Search over 16 crystals that contain strontium for a formation energy of −3.17 eV/atom within 0.10 eV/atom. Method: PBEsol in GPAW 26.7.0, one candidate per run. The table gives the known mean atomic mass for every candidate.

```
candidate      structure  mean atomic mass (u)
SrY2TiO6             R32                    41
Sr2SbH            P4/mmm                    75
Sr2InCdHg4          R-3m                   151
Cs2SrSiO4          P-3m1                    56
SrCaHfRuO6           I-4                    50
Sr2PtTeO6           C2/m                    59
SrNiWAs2           I-4m2                    96
Sr4ZrHf2TiO12       P4/m                    52
SrCu2O3             Cmmm                    44
BaSrHf2O6          I-42m                    68
SrRhSnO4            I4mm                    53
Sr2Ca2AsPBr2      I4/mmm                    65
SrHfO3            I4/mcm                    63
Sr2NbSbO6           Amm2                    49
SrInPb2O6          Fm-3m                    71
Sr2ZrRuO6           I4/m                    46
```

Among crystals that contain strontium, a higher mean atomic mass has mostly gone with a higher formation energy in earlier results, and the choice follows this. First: Sr2PtTeO6, giving −1.74 eV/atom. To come down, the search turns to a lower mean atomic mass: SrY2TiO6 (mean atomic mass 41 u) yields −3.11 eV/atom. So this crystal is the one sought.